Let's find which share of Ti replaced by Ta brings the distance to the site's neighbours of TiS2 (sheet) to 2.3946 Å, within 0.0010 Å. The calculations use LDA in SIESTA. We can only run the calculation at a fixed set of settings, namely 0, 6.25, 11.11 and 25 %.

Starting at 11.11 %, the result is 2.4204 Å. We're above the target, and from one run we can't see which way to go. The next run, at 25 %, gives 2.4236 Å. That step went the wrong way, so we go to the other side, to 0 %. It gives 2.3939 Å. Since this is within the tolerance of the target value, there is no need for another run. An interpolation between the runs puts an exact 2.3946 Å at roughly 0.29 %.